To find which of 10 crystals of space group R-3m that contain nitrogen reaches a minimum direct gap of 2.568 eV within 0.090 eV, the candidates are calculated one by one with AM05 in Elk 10.4.9. All calculations start from structures relaxed earlier with PBEsol.

The following table gives the known mean atomic mass of every candidate.

| candidate | mean atomic mass (u) |
|---|---|
| GaAlN2 | 31.18 |
| GaInN2 | 53.14 |
| ScAlN2 | 24.99 |
| MgPbN2 | 64.88 |
| ScGaN2 | 35.67 |
| MgSnN2 | 42.76 |
| MgZrN2 | 35.89 |
| YInN2 | 57.94 |
| MgGeN2 | 31.24 |
| ScInN2 | 46.95 |

Earlier results for crystals of space group R-3m that contain nitrogen show that those with a higher mean atomic mass mostly have a smaller minimum direct gap. This guides the choice among the candidates.

Starting with YInN2, the calculation gives 1.949 eV.

Since the value is too low, a crystal with a lower mean atomic mass is chosen next. This is ScInN2, with 46.95 u, and it gives 2.566 eV.

This crystal is therefore the one that was sought.